# Selecting from films with (11-20) faces that contain chlorine by ionisation energy

Which of 15 films with (11-20) faces that contain chlorine has an ionisation energy of 4.38 eV, within 0.20 eV? The ionisation energy is calculated for one candidate at a time with HSE06@PBE in GPAW. The geometries were taken from a preceding relaxation with PBEsol.

Earlier calculations provide the band gap for every candidate. These values are collected below.

| candidate | crystal structure | film | band gap (eV) |
|---|---|---|---|
| Na3YCl6(11-20) | R-3 | 14.1 Å | 6.073 |
| NaAgBrCl(11-20) | R3m | 4.1 Å | 3.986 |
| Li3AgPCl(11-20) | R3m | 14.2 Å | 2.311 |
| Li4NCl(11-20) | R-3m | 7.2 Å | 2.487 |
| Cd4AsPCl2(11-20) | – | 9 Å, As at the surface | 1.592 |
| K2BrCl(11-20) | R-3m | 9.0 Å | 5.225 |
| Cs2BrCl(11-20) | R-3m | 7.5 Å | 4.860 |
| LiInAsCl(11-20) | R3m | 8.4 Å | 2.327 |
| CsBiClF5(11-20) | – | 8 Å, Cl at the surface | 3.825 |
| NaLiCl2(11-20) | R-3m | 11.3 Å | 6.026 |
| Li2HCl(11-20) | R-3m | 8.3 Å | 4.596 |
| Na2HCl(11-20) | R-3m | 3.7 Å | 4.440 |
| Ca2NCl(11-20) | R-3m | 7.2 Å | 2.088 |
| Ca2SbCl(11-20) | P3m1 | 6.9 Å | 1.649 |
| Cd2PCl(11-20) | – | 9 Å, P at the surface | 1.670 |

Among films with (11-20) faces that contain chlorine, a larger band gap has mostly gone together with a higher ionisation energy in earlier results, and the choice of candidates is guided by this.

1. A first calculation for K2BrCl(11-20) yields 6.58 eV.
2. Because this is too high, the search moves to Li4NCl(11-20), a crystal with a smaller band gap of 2.487 eV. Its result is 4.30 eV.

This crystal matches the target of 4.38 eV within the tolerance and is the one that was looked for.